## Target maximum zone-centre phonon frequency without LO shift: a search through crystals of three elements

Calculations with GFN1-xTB in tblite were run on 8 crystals of three elements, one at a time, to find one whose maximum zone-centre phonon frequency without LO shift reached 870.45 cm⁻¹ within 20.00 cm⁻¹. The table gives the known mean atomic mass of every candidate.

| candidate | mean atomic mass (u) |
|---|---|
| In3BN4 (P3m1) | 51 |
| In3AsP2 (P-4m2) | 80 |
| SiGe5Sn4 (Imm2) | 87 |
| HfTi3C4 (C2/m) | 46 |
| Si2GeSn (Pm) | 62 |
| Si5Ge7Sn2 (Imm2) | 63 |
| ScB5P6 (P-62m) | 24 |
| Al3AsP2 (P-4m2) | 36 |

Guide for the choice: in earlier results for crystals of three elements, those with a higher mean atomic mass mostly had a lower maximum zone-centre phonon frequency without LO shift.

The search began with Si2GeSn. Result: 490.15 cm⁻¹. Below target, so the search went to Al3AsP2, whose mean atomic mass of 36 u is lower. Result: 424.58 cm⁻¹. The result for Al3AsP2 moved away from the target, against the rule of thumb, so the mean atomic mass was not all that counted. The search went on. Result too low. Moved to a lower mean atomic mass with ScB5P6 (24 u): 877.81 cm⁻¹. That matched the target of 870.45 cm⁻¹ within the tolerance, and the search among crystals stopped here.